Calculations with PET-OMat-S+D3(BJ) in UPET 0.3.1 determine the share of In replaced by Ga at which the mean nearest-neighbour distance of InSe (R3m) comes to 2.66 Å, within 0.01 Å. The choice of setting is restricted to 0, 25, 50, 75 and 100 %.

The first run, at 25 %, gives 2.59 Å.

This is too low, and one run does not show which way to go, so a second run follows at 0 %. It gives 2.66 Å. The result is within the tolerance, so the search stops here, after two runs.